Searching films with (010) faces that contain oxygen for a target ionisation energy

One candidate at a time, PBE calculations in GPAW give the ionisation energy of 12 films with (010) faces that contain oxygen, until one reaches 7.57 eV within 0.10 eV.

Previous calculations supply the following values of mean nearest-neighbour distance:

```
candidate       crystal structure                     film  mean nearest-neighbour distance (Å)
ZrHfSeO3(010)                   –  10 Å, Se at the surface                                2.216
SnO2(010)                    Pbcn                    5.8 Å                                2.009
Si2N2O(010)                Cmc2_1                    8.3 Å                                1.663
Zn2CdO3(010)                 Imm2                   20.4 Å                                2.008
HfSnO4(010)                  Cmmm                   13.8 Å                                2.038
YTaO4(010)                   P2/c                   16.6 Å                                1.978
SiGeO4(010)                  Cmmm                   12.4 Å                                1.818
Cd2SnO4(010)                 Pbam                    5.1 Å                                2.106
ZrTiPb2O6(010)               Amm2                    8.0 Å                                2.022
TiO2(010)                    Pnma                    9.4 Å                                1.833
Mg4CdO5(010)                 Immm                    8.8 Å                                2.143
ZrHf3O8(010)                 Cmmm                   10.4 Å                                2.036
```

The choice of candidate follows a pattern seen earlier for films with (010) faces that contain oxygen. Where the mean nearest-neighbour distance is larger, the ionisation energy is mostly lower.

First comes ZrHfSeO3(010), whose ionisation energy is 6.45 eV. The result is below the target. We turn to HfSnO4(010), whose mean nearest-neighbour distance is smaller at 2.038 Å, and obtain 7.29 eV. Based on a straight line through the last two values, the target lies at a mean nearest-neighbour distance of approximately 1.979 Å. The closest candidate not yet calculated is YTaO4(010), at 1.978 Å, and its result is 7.55 eV. Its value matches the target of 7.57 eV within the tolerance, so this is the crystal the search looked for.